Among 10 crystals of space group R3, we look for a band gap of 2.003 eV within 0.090 eV, computing each candidate with HSE06 in VASP. We take the crystal structures as relaxed with PBEsol and do not relax them again. The mean atomic mass is already known for every candidate. The table lists it:

| candidate | mean atomic mass (u) |
|---|---|
| TaNbAg2O6 | 58.6 |
| NaLiTaNbS6 | 49.6 |
| Mg2VBO6 | 20.6 |
| Li2ZrMoO6 | 29.7 |
| Sc3BiO6 | 44.0 |
| TiFe2PbO6 | 46.3 |
| Li2HfMoO6 | 38.4 |
| Li2TiMoO6 | 25.4 |
| GaFeBi2O6 | 64.0 |
| MgZn3Cd2O6 | 45.1 |

Among crystals of space group R3, a higher mean atomic mass has mostly gone together with a smaller band gap in earlier results, and the search makes use of this. Candidate one is Mg2VBO6, which yields 4.460 eV. Since the result is too high, we go to a higher mean atomic mass: NaLiTaNbS6, at 49.6 u, gives 1.977 eV. This crystal is the one the search looks for, and the search ends after two runs.